We need the biaxial strain in the (0001) plane that brings the volume per atom of SiC (wurtzite) to 10.383 Å³, within 0.020 Å³. Runs are made with r2SCAN in GPAW. Runs are possible at -0.75, 0, +0.75 and +1.5 % only.

Run 1 at +1.5 % gives 10.673 Å³. It is known that stretching a crystal usually gives it more volume. The value is too high, so +0.75 % is the next setting. It gives 10.528 Å³. By a straight line through the last two results, the target lies at about 0.00 %. Closest setting: 0 %. It gives 10.385 Å³. The result is close enough to 10.383 Å³. The search ends here, after three runs.

The table gives every run described above, in order of execution.

\begin{tabular}{lr}
\hline
strain (\%) & volume per atom (Å³) \\
\hline
1.5 & 10.673 \\
0.75 & 10.528 \\
0 & 10.385 \\
\hline
\end{tabular}